Here I looked for the biaxial strain in the (010) plane that gives RhRu11 (Amm2) a mean nearest-neighbour distance of 2.646 Å, allowing a deviation of 0.004 Å. All runs used r2SCAN in the unnamed plane-wave code. Since the calculations can only be done at -2.4, -1.2, 0, +1.2 and +2.4 %, the question really comes down to which of these settings gets closest.

Starting at 0 %, the value is 2.632 Å.

The current result is too low, and stretching a crystal usually moves its atoms apart. Putting those two together, the next setting to try was +2.4 %. It gave 2.664 Å.

The last two points, joined by a straight line, hit the target at about +1.0 %. The nearest setting to that is +1.2 %, which comes out at 2.654 Å.

Between 0 % and +1.2 % there is no setting left to try, and neither result is within the tolerance of the target. The target, 2.646 Å, lies between them. The nearest result is that of +1.2 %, 2.654 Å, and a linear interpolation puts the crossing at about +0.8 %.